Band gap among films that contain bromine

The question addressed here is which of 14 films that contain bromine has a band gap of 2.20 eV, within 0.10 eV. The band gap is calculated for one candidate at a time with PBEsol in GPAW 26.7.0. For each candidate the mean nearest-neighbour distance is known from prior calculations, as set out below.

| candidate | crystal structure | film | mean nearest-neighbour distance (Å) |
|---|---|---|---|
| CsRbSiI5Br(010) | Imm2 | 4.0 Å | 2.84 |
| NaBr(110) | rock salt | 16.7 Å | 2.91 |
| Si3GeBr(010) | – | 13 Å, H-capped, Br at the surface | 2.32 |
| CsBrF(110) | I4/mmm | 9.1 Å | 2.57 |
| Cs2Ga2Br3Cl3(110) | Fmm2 | 11.3 Å | 2.64 |
| CuAgBr2(11-20) | R3m | 4.1 Å | 2.41 |
| PbBr2(100) | rutile | 14.1 Å | 2.89 |
| RbBr(001) | – | 10 Å, Rb at the surface | 3.40 |
| Na2Ag5Br7(110) | – | 14 Å, Na at the surface | 2.81 |
| KAgBr2(10-10) | P-3m1 | 3.7 Å | 2.86 |
| MgSn2Br6(10-10) | P-31m | 12.3 Å | 2.71 |
| Cd3Br4F2(100) | I4/mmm | 4.0 Å | 2.37 |
| BaBr2(001) | Pnma | 4.9 Å | 3.18 |
| LiAlBr4(100) | Cmmm | 12.6 Å | 2.46 |

In films that contain bromine, a larger mean nearest-neighbour distance has usually been associated with a larger band gap. This observation, limited to films that contain bromine, guides the order in which candidates are examined. The first candidate is Cs2Ga2Br3Cl3(110), and its band gap comes out at 0.83 eV. As the result is too low, NaBr(110) is chosen next, its mean nearest-neighbour distance of 2.91 Å being larger. It produces 3.65 eV. A linear estimate based on the last two calculations gives a mean nearest-neighbour distance of approximately 2.77 Å. The search continues with Na2Ag5Br7(110), whose mean nearest-neighbour distance of 2.81 Å is the nearest available, and obtains 1.17 eV. The last two results, taken along a straight line, suggest a mean nearest-neighbour distance near 2.85 Å. Among those not yet calculated, KAgBr2(10-10) comes closest at 2.86 Å. Its result is 2.27 eV. The value lies within the tolerance of the target, and the crystal sought has been identified after four runs.